Tuning the minimum direct gap of AlN (wurtzite) by biaxial strain in the (11-20) plane

The question for AlN (wurtzite) is which biaxial strain in the (11-20) plane puts its minimum direct gap at 4.220 eV, allowing 0.006 eV either way. We find out with PBE calculations in VASP. The settings available for the runs were -4.5, -3, -1.5 and 0 %, and no others.

We start at 0 %, which gives 4.056 eV.

Because the starting setting was already at the edge of the range, a result that is too low leaves the search with only one direction to move in. Trying -1.5 % next gives 4.159 eV.

A straight line through the last two runs reaches the target at about -2.4 %. The nearest available setting is -3 %, which gives 4.220 eV.

The result is within the tolerance, so the search is complete after three runs in total.